Identifying a crystal with a set minimum direct gap among films with (010) faces that contain nitrogen

The aim is a minimum direct gap of 3.65 eV (within 0.09 eV) among 12 films with (010) faces that contain nitrogen. PBEsol calculations in VASP treat one candidate at a time. The table below lists the mean nearest-neighbour distance of each candidate, known from earlier calculations.

```json
[
  {"candidate": "HfWN2O2(010)", "crystal structure": "Pc", "film": "5.0 Å", "mean nearest-neighbour distance (Å)": 1.90},
  {"candidate": "Al4Ga3In2N9(010)", "crystal structure": "–", "film": "14 Å, In at the surface", "mean nearest-neighbour distance (Å)": 1.92},
  {"candidate": "Al2GaInN4(010)", "crystal structure": "–", "film": "12 Å, Ga at the surface", "mean nearest-neighbour distance (Å)": 1.91},
  {"candidate": "AlGaInN3(010)", "crystal structure": "Cm", "film": "9.8 Å", "mean nearest-neighbour distance (Å)": 1.91},
  {"candidate": "Al2GaN3(010)", "crystal structure": "Imm2", "film": "18.7 Å", "mean nearest-neighbour distance (Å)": 1.88},
  {"candidate": "KSeCN(010)", "crystal structure": "Pbcm", "film": "13.4 Å", "mean nearest-neighbour distance (Å)": 1.76},
  {"candidate": "AlIn2N3(010)", "crystal structure": "Imm2", "film": "15.2 Å", "mean nearest-neighbour distance (Å)": 1.97},
  {"candidate": "GaInN2(010)", "crystal structure": "Cm", "film": "5.0 Å", "mean nearest-neighbour distance (Å)": 1.94},
  {"candidate": "Sc2GaN3(010)", "crystal structure": "Immm", "film": "6.7 Å", "mean nearest-neighbour distance (Å)": 2.16},
  {"candidate": "GaAlN2(010)", "crystal structure": "Cm", "film": "4.7 Å", "mean nearest-neighbour distance (Å)": 1.84},
  {"candidate": "YSc3InN5(010)", "crystal structure": "Imm2", "film": "4.6 Å", "mean nearest-neighbour distance (Å)": 2.18},
  {"candidate": "ScInN2(010)", "crystal structure": "C2/m", "film": "6.5 Å", "mean nearest-neighbour distance (Å)": 2.12}
]
```

Within films with (010) faces that contain nitrogen, previous results link a larger mean nearest-neighbour distance mostly to a smaller minimum direct gap. The next candidate is chosen with this in mind.

The calculation for Al4Ga3In2N9(010) comes first and returns 0.30 eV. Next is KSeCN(010), whose mean nearest-neighbour distance of 1.76 Å is smaller. Its result is 3.64 eV. This crystal is the one sought, and the search ends after two runs.